Let's search 12 crystals that contain indium for one whose volume per atom comes to 25.23 Å³, within 0.50 Å³, calculating one candidate at a time with PW91 in SIESTA 5.4.2. Already known for each candidate is its mean atomic mass, shown below.

| candidate | mean atomic mass (u) |
|---|---|
| AlIn2SbAs2 (I-4m2) | 88 |
| InAs (wurtzite) | 95 |
| CaIn (CsCl type) | 77 |
| GaIn3As3P (R3m) | 84 |
| Cs2NaInF6 (Fm-3m) | 52 |
| AlGaInP3 (P3m1) | 51 |
| CrInAsO6 (P312) | 38 |
| Zr2InC (P6_3/mmc) | 77 |
| YIn3 (Cu3Au type) | 108 |
| InCuPd2 (P-6m2) | 98 |
| Al4In2As5P (Cm) | 62 |
| InSb (wurtzite) | 118 |

Because earlier results for crystals that contain indium show a higher mean atomic mass mostly paired with a larger volume per atom, the mean atomic mass guides which candidate to try. First up is InSb, at 36.85 Å³. That is too high, so a crystal with a lower mean atomic mass comes next: CaIn, with a mean atomic mass of 77 u. It gives 29.21 Å³. From a straight line through the last two results, we'd want a mean atomic mass around 56 u. That points to Cs2NaInF6 (52 u), with a result of 18.43 Å³. If the change between the last two results were linear, the target would sit at a mean atomic mass of about 68 u. Among those left, Al4In2As5P is closest at 62 u. It gives 25.11 Å³. That matches 25.23 Å³, so the search ends here after four runs.